### Density of HfN (rock salt) as a function of biaxial strain in the (001) plane

The question here is at which biaxial strain in the (001) plane the density of HfN (rock salt) comes within 0.1 g/cm³ of 14.0 g/cm³. I answered it with LDA calculations in SIESTA. My runs can be set up at -3, -1.5, 0, +1.5 and +3 % and nowhere else.

The first run, at 0 %, gives 14.3 g/cm³.

So far the value is too high. Since stretching a crystal usually lowers its density, I moved to +1.5 %, which gives 14.0 g/cm³.

I accepted this value, since it lies within the tolerance, and made no further runs.